The target is a work function of 4.351 eV, within 0.040 eV. The candidates are 12 films with (001) faces that contain carbon. Each run uses PBEsol in GPAW on one candidate. For each candidate, the mean nearest-neighbour distance is already known from previous calculations. The table collects these values.

| candidate | crystal structure | film | mean nearest-neighbour distance (Å) |
|---|---|---|---|
| Ta2NbV2C5(001) | Immm | 15.3 Å | 2.131 |
| NbCrC2(001) | – | 9 Å, Cr at the surface | 2.043 |
| Ta3Nb2C5(001) | – | 11 Å, Nb at the surface | 2.173 |
| Hf2NbC3(001) | – | 14 Å, Nb at the surface | 2.194 |
| LaC2(001) | I4/mmm | 9.8 Å | 1.708 |
| WMoC(001) | P2_1/c | 9.1 Å | 2.068 |
| TiC(001) | rock salt | 4.3 Å | 2.093 |
| Zr2Hf3C5(001) | – | 12 Å, Zr at the surface | 2.273 |
| ZrC(001) | – | 9 Å, Zr at the surface | 2.282 |
| WC(001) | Cmcm | 4.5 Å | 2.000 |
| TaC(001) | rock salt | 4.4 Å | 2.145 |
| HfTa2C3(001) | I4/mmm | 6.7 Å | 2.180 |

Within films with (001) faces that contain carbon, the work function is mostly smaller where the mean nearest-neighbour distance is larger. This rule from earlier results directs the search. The first run is for HfTa2C3(001). It gives 3.567 eV. Too low a value calls for a smaller mean nearest-neighbour distance. The next candidate is WC(001), at 2.000 Å. The result is 4.613 eV. By a straight line through the last two points, the target lies near a mean nearest-neighbour distance of 2.045 Å. Of the candidates left, NbCrC2(001) is closest, with 2.043 Å. It yields 4.731 eV. For NbCrC2(001), the value went the wrong way. The mean nearest-neighbour distance alone does not decide the outcome. The search continues. To bring the result down, Ta3Nb2C5(001) was tried, having a larger mean nearest-neighbour distance of 2.173 Å. It gives 3.703 eV. The straight line through the last two results points to a mean nearest-neighbour distance of about 2.091 Å. The next candidate is TiC(001), at 2.093 Å. Its value is 3.940 eV. This is below the target. The next crystal is WMoC(001), whose mean nearest-neighbour distance of 2.068 Å is smaller. It gives 4.355 eV. This value is close enough to the target. No further crystal is checked.